Task: among 9 films with (110) faces, find one with an electron affinity of 3.484 eV (tolerance 0.050 eV). Method: PBEsol, in VASP, one candidate per run.

The table lists the band gap of each candidate as obtained in earlier calculations.

\begin{tabular}{lrrr}
\hline
candidate & crystal structure & film & band gap (eV) \\
\hline
CaV2O6(110) & C2/m & 6.8 Å & 2.86 \\
BaO(110) & rock salt & 11.7 Å & 1.68 \\
GaCuTe2(110) & I-42d & 4.2 Å & 1.21 \\
TiRuTe(110) & half-Heusler & 10.7 Å & 0.26 \\
Si(110) & diamond & 5.8 Å, H-capped & 1.38 \\
AgCl(110) & rock salt & 15.4 Å & 0.82 \\
In5As3P2(110) & – & 11 Å, P at the surface & 0.65 \\
AlAs(110) & zinc blende & 6.0 Å & 0.22 \\
Pb2TeSe(110) & P4mm & 6.3 Å & 0.89 \\
\hline
\end{tabular}

In earlier results for films with (110) faces, the electron affinity is mostly smaller where the band gap is larger. This is used to select among the candidates.

For GaCuTe2(110), the first candidate, the electron affinity is 3.808 eV. The result exceeds the target. Next: Si(110), whose band gap is larger (1.38 eV). Result: 3.450 eV. This meets the target of 3.484 eV, so the search ends with this crystal.